## Searching among crystals that contain silicon for a crystal with a chosen band gap

Calculations at the r2SCAN level in the unnamed plane-wave code are used here to find, one by one, which of 13 crystals that contain silicon has a band gap of 2.93 eV, within 0.10 eV. Before these calculations, all structures were relaxed with PBEsol.

Each candidate comes with a known mean atomic mass, listed here.

```json
[
  {"candidate": "Ni6SiGe2", "structure": "P-6", "mean atomic mass (u)": 58},
  {"candidate": "MgSiN2", "structure": "Pna2_1", "mean atomic mass (u)": 20},
  {"candidate": "Zr3Si3N8", "structure": "R3", "mean atomic mass (u)": 34},
  {"candidate": "CoPtSi2", "structure": "Pmn2_1", "mean atomic mass (u)": 78},
  {"candidate": "Si4Ge6SnPb", "structure": "Cm", "mean atomic mass (u)": 73},
  {"candidate": "SiGe2Sn", "structure": "P3m1", "mean atomic mass (u)": 73},
  {"candidate": "Pd3PtSi4", "structure": "Amm2", "mean atomic mass (u)": 78},
  {"candidate": "Sc2GaInSiO8", "structure": "Cm", "mean atomic mass (u)": 33},
  {"candidate": "Zr3Si3N8", "structure": "Pm", "mean atomic mass (u)": 34},
  {"candidate": "Si4Ge7Sn", "structure": "Cm", "mean atomic mass (u)": 62},
  {"candidate": "HfSi", "structure": "Pnma", "mean atomic mass (u)": 103},
  {"candidate": "SiGe2Pb", "structure": "Ima2", "mean atomic mass (u)": 95},
  {"candidate": "SiC", "structure": "P3m1", "mean atomic mass (u)": 20}
]
```

Guiding the choice is a rule from earlier results for crystals that contain silicon: as mean atomic mass rises, band gap mostly falls.

For the first candidate, Ni6SiGe2, the band gap comes out at 0.00 eV.

Too low. Next is MgSiN2, whose mean atomic mass of 20 u is lower, with a result of 4.72 eV.

Too high. Next is Zr3Si3N8 (R3), whose mean atomic mass of 34 u is higher, with a result of 2.90 eV.

Here the result is within the tolerance around the target 2.93 eV, so this is the crystal sought.